### Finding a target volume per atom among crystals of space group P4/mmm

The task: among 9 crystals of space group P4/mmm, find one with a volume per atom of 17.9 Å³, within 0.3 Å³. Each candidate is calculated in turn with PBE in VASP. For every candidate, the mean atomic mass is known in advance:

| candidate | mean atomic mass (u) |
|---|---|
| Al4Ni12C | 48.5 |
| AlPbAsSe | 97.0 |
| TaNbP2 | 84.0 |
| MnFeNi6 | 57.9 |
| VGa3Ni12 | 60.3 |
| ZrTaAl2 | 81.5 |
| ZrRuSi2 | 62.1 |
| LuYTi2O6 | 45.6 |
| Lu2Ga8Fe | 87.6 |

Earlier results for crystals of space group P4/mmm show a trend. Those with a higher mean atomic mass mostly have a larger volume per atom. This guides the choice.

The search begins with LuYTi2O6. It gives 11.6 Å³.

Too low. We move to a higher mean atomic mass and pick ZrRuSi2 (62.1 u). The result is 15.3 Å³.

The value is below the target. Next is ZrTaAl2, with a higher mean atomic mass of 81.5 u. It gives 18.0 Å³.

Close enough. This is the crystal with a result near 17.9 Å³, and no more candidates are needed.